### A search over the strain along [010] under uniaxial stress for a chosen volume per atom of SnPb4TeS4 (R3m)

Using PBEsol in VASP, we seek the strain along [010] under uniaxial stress for which the volume per atom of SnPb4TeS4 (R3m) comes to 26.811 Å³, allowing a tolerance of 0.020 Å³. Runs were possible at 0, +1.5, +3 and +4.5 % and at no other settings, which limits the question to these points.

We begin at 0 %, which yields 26.675 Å³. The value so far was too low. Because stretching a crystal usually gives it more volume, the next run used +3 %, which gave 26.931 Å³. Following a linear estimate of about +1.6 % from the last two runs, we take the closest available setting, +1.5 %, which gives 26.812 Å³. That is close enough to the target of 26.811 Å³, and the search is complete after three runs.

The following table summarizes each of the runs described above, listed in the order they were made.

| strain (%) | volume per atom (Å³) |
|---|---|
| 0 | 26.675 |
| 3 | 26.931 |
| 1.5 | 26.812 |